The question for Sr4Te3S (Pm-3m) is at which strain along [001] under uniaxial stress its volume per atom reaches 33.8 Å³, within 0.1 Å³. I am answering it with PBEsol calculations in VASP 6.6.1. Runs are possible only at -1, 0, +1 and +2 %, so the answer has to come from these settings.

I started at +2 %, which gives 34.6 Å³. The value so far was too high. Since stretching a crystal usually gives it more volume, I moved to 0 %, on the side this points to, and obtained 34.0 Å³. A straight line through the last two runs reaches the target at about -0.7 %. The nearest available setting is -1 %, which gives 33.8 Å³. That is close enough to the target of 33.8 Å³, and the search ends here.